**Target elastic constant C33 among crystals that contain selenium**

Using SevenNet-0 in SevenNet, I calculate the elastic constant C33 of 10 crystals that contain selenium one at a time until one gives 87.1 GPa within 4.0 GPa. The table gives the volume per atom of each candidate, taken from earlier calculations.

```
candidate             volume per atom (Å³)
Pb7Se3S4 (R-3m)                     28.369
Ga2CuPSe2 (I-4m2)                   21.928
Zr4HfSe10 (I4/m)                    23.731
PdPtSe2 (P-3m1)                     19.128
Cd6SeS5 (P3m1)                      26.851
Mg4TeSe3 (P3m1)                     28.683
Rb2ZnSeSO6 (R-3m)                   15.899
Sn2TeSe (R-3m)                      30.197
Cd2SeS (P3m1)                       28.081
Mg2ZnCd3Se2S4 (P3m1)                25.397
```

Earlier results for crystals that contain selenium show that those with a larger volume per atom mostly have a lower elastic constant C33. I used this to choose among the candidates. For Mg4TeSe3, the first candidate, I get 66.3 GPa. The result is too low. I move to a smaller volume per atom and try Cd6SeS5 (26.851 Å³), which gives 80.0 GPa. The last two results, joined by a straight line, suggest a volume per atom of about 25.902 Å³. I take Mg2ZnCd3Se2S4 (25.397 Å³) as the nearest candidate left and get 86.5 GPa. So this crystal is the one I was looking for, found after three runs.